# The transverse speed of sound of crystals of space group R-3m and selection of a candidate with the target value

For a set of 12 crystals of space group R-3m, a candidate with a transverse speed of sound of 2.55 km/s, within 0.10 km/s, was sought. The calculations were performed with GPAW 26.7.0 and r2SCAN, one candidate at a time. Below, the volume per atom known from earlier calculations is tabulated for each of the candidates.

```
candidate  volume per atom (Å³)
Pb2SeS                     27.9
HfZn3Ga3                   17.8
LaTlS2                     29.4
Cs4SeS                     47.7
Al3GaH12                   11.7
GaP                        20.6
LaTlSe2                    32.3
AuPt                       16.5
MoB3                        9.1
ZnAg                       15.8
GaIn3H12                   15.6
AlPt                       14.9
```

For crystals of space group R-3m, earlier results indicate that the transverse speed of sound is mostly lower when the volume per atom is larger. This relation was applied in selecting the candidates. The search was started with GaIn3H12, giving 2.92 km/s. The result lay above the target. Accordingly, a candidate with a larger volume per atom was selected, namely HfZn3Ga3 (17.8 Å³), which gave 2.58 km/s. Agreement within the tolerance was thereby obtained, and the search among the crystals was ended after two runs.